**Share of Zn replaced by Mg needed for a chosen lattice parameter a in ZnS (zinc blende)**

This search finds the share of Zn replaced by Mg for which the lattice parameter a of ZnS (zinc blende) equals 5.507 Å within 0.010 Å. Calculations: WC, GPAW 26.7.0. The available settings are 0, 25, 50, 75 and 100 %. No other settings can be run.

We start at 0 %. The result is 5.357 Å. After a first run at the end of the range that came out too low, only one direction is left. 50 % gives 5.505 Å. The value is close enough. The search ends after two runs.